We searched 9 crystals of space group I-4 for a crystal whose refractive index equals 1.5 to within 0.1, calculating one candidate at a time with PBEsol in VASP.

Previously calculated values of the minimum direct gap for the candidates are summarised below.

```
candidate  minimum direct gap (eV)
Si4GeC5                       1.97
AlAsO4                        4.38
VBO4                          2.96
ZrHfGe2O8                     4.14
Al2CuAgS4                     1.65
Sc2AlGaN4                     2.81
AlPO4                         5.74
ZrHfSi2O8                     4.52
ZrSnS4                        1.51
```

Earlier results for crystals of space group I-4 had shown a tendency for those with a larger minimum direct gap to have a lower refractive index, and the search made use of this.

The search began with Sc2AlGaN4, which gave 2.5.

The value was above the target. A crystal with a larger minimum direct gap, AlPO4 at 5.74 eV, was calculated next and yielded 1.5.

This crystal met the requirement, and the search ended after two runs.